Here, 12 crystals that contain tin are candidates, and the task is to find one whose effective electron mass is 0.357 mₑ, within 0.020 mₑ. Effective electron mass is calculated for each in turn with PBE in SIESTA. For the candidates, earlier calculations provide the minimum direct gap listed here.

```
candidate            minimum direct gap (eV)
Ca2TiSnO6 (I4/m)                       2.797
SrSn2PbO6 (P4mm)                       1.087
Si6SnC7 (R3m)                          2.434
Ca2HfSnO6 (I4/m)                       3.901
Ge2SnN4 (R3m)                          0.373
CaSnBi2O6 (R-3)                        2.517
HfSnO4 (P-42_1m)                       1.965
SrZrSnPbO6 (P4/mmm)                    1.737
Si3SnO8 (Fmm2)                         3.071
Mg2ZrSnO6 (Fm-3m)                      0.814
Cd2SiSnN4 (Pc)                         0.667
ZnSnTeSe (P3m1)                        0.948
```

In earlier results for crystals that contain tin, crystals with a larger minimum direct gap mostly show a larger effective electron mass, and the candidates are chosen accordingly.

The first candidate is Si6SnC7, with an effective electron mass of 0.430 mₑ. HfSnO4 follows, as its minimum direct gap of 1.965 eV is smaller and the last result was too high. The result is 0.368 mₑ. Here the result falls within the tolerance, identifying this crystal as the one looked for.